**Searching films that contain gallium for a wanted band gap**

The task is to find, among 13 films that contain gallium, a crystal whose band gap is 0.489 eV to within 0.070 eV. The band gap is computed with PBE in GPAW 26.7.0, one crystal after another.

The mean nearest-neighbour distance of every candidate is already known from previous calculations. The values are collected here:

\begin{tabular}{lrrr}
\hline
candidate & crystal structure & film & mean nearest-neighbour distance (Å) \\
\hline
GaSe(11-20) & NiAs type & 9.6 Å & 2.69 \\
GaSb(110) & zinc blende & 11.0 Å & 2.68 \\
Al3Ga(100) & P2\_1/m & 6.6 Å & 2.84 \\
LiGaAsI(11-20) & R3m & 10.4 Å & 2.56 \\
LiGaS2(11-20) & R3m & 9.0 Å & 2.35 \\
BaGa2As2(010) & P2\_1/c & 5.1 Å & 2.60 \\
Ga2SeS2(100) & Imm2 & 5.6 Å & 2.27 \\
LiGa2Ru(110) & Heusler & 6.4 Å & 2.59 \\
Ga5Sb2As3(010) & Cm & 6.3 Å & 2.53 \\
Ga3In2As5(100) & Imm2 & 6.3 Å & 2.53 \\
LiYGa4(11-20) & P-6m2 & 6.5 Å & 2.75 \\
GaCuAsCl(010) & Cc & 7.9 Å & 2.31 \\
GaCuAsBr(11-20) & R3m & 6.1 Å & 2.40 \\
\hline
\end{tabular}

What we know from films that contain gallium is that a larger mean nearest-neighbour distance tends to come with a smaller band gap. The choice of candidates follows from this.

Our first candidate, GaCuAsBr(11-20), gives 1.017 eV. The value exceeds the target. Next is Ga3In2As5(100), with a larger mean nearest-neighbour distance, namely 2.53 Å. The calculation gives 0.454 eV. The calculation for Ga3In2As5(100) gives 0.454 eV, which meets the target of 0.489 eV, after two runs.